### Finding the biaxial strain in the (0001) plane that gives Bi2Sb2Te3Se3 (R3m) a chosen density

For Bi2Sb2Te3Se3 (R3m), the density should reach 7.267 g/cm³, within 0.010 g/cm³. The biaxial strain in the (0001) plane needed is found with PBE+D4 in CP2K 2026.2. Calculations are available only at -3, -2, -1 and 0 %.

The first result, at 0 %, is 7.064 g/cm³. So far the result is too low, and stretching a crystal usually lowers its density. The search therefore continues with -2 %, giving 7.194 g/cm³. By a straight line through the last two points the target lies at about -3.1 %. The run at -3 %, nearest to it, gives 7.264 g/cm³. That lies close enough to the target of 7.267 g/cm³, and the search stops here.

The table below lists all runs in the order in which they were made.

| strain (%) | density (g/cm³) |
|---|---|
| 0 | 7.064 |
| -2 | 7.194 |
| -3 | 7.264 |